**Finding the strain along [0001] under uniaxial stress that gives Al2In3P5 (R3m) the wanted band gap**

This search looks for the strain along [0001] under uniaxial stress that gives Al2In3P5 (R3m) a band gap of 1.12 eV, within 0.01 eV. All runs use PBE+D3(BJ) in Quantum ESPRESSO. All geometries were relaxed with PBEsol beforehand. The available settings are 0, +0.8, +1.6 and +2.4 %, and no others can be run.

Starting at 0 %, we get 1.24 eV. With the first run at one end of the range and its value too high, the remaining choices all lie on one side. Running +0.8 % gives 1.18 eV. Drawing a straight line through the last two results puts the target near +1.60 %. We run the closest setting, +1.6 %, and get 1.11 eV. That lands within the tolerance, so we are done after three runs.